**Finding the share of N replaced by C that gives NbMoN2 (Pmm2) a wanted lattice parameter b**

The question here concerns NbMoN2 (Pmm2): what share of N replaced by C brings its lattice parameter b to 2.9431 Å, give or take 0.0010 Å? Calculations with PBE, carried out in the unnamed plane-wave code, provide the answer. In answering it, we can draw only on calculations at 0, 6.25, 12.5 and 25 %, the settings at which runs are possible.

We begin at 0 %, where the calculation yields 2.9166 Å.

An extreme setting was used for the first run, and the value it produced is too low. This leaves settings on one side only, and the natural next step is 6.25 %. That run gives 2.9234 Å.

If the last two results are joined by a straight line, the target falls at about 24.4 %. The closest setting on offer is 25 %, which gives 2.9427 Å.

This lies within the tolerance of the target, so the search ends here.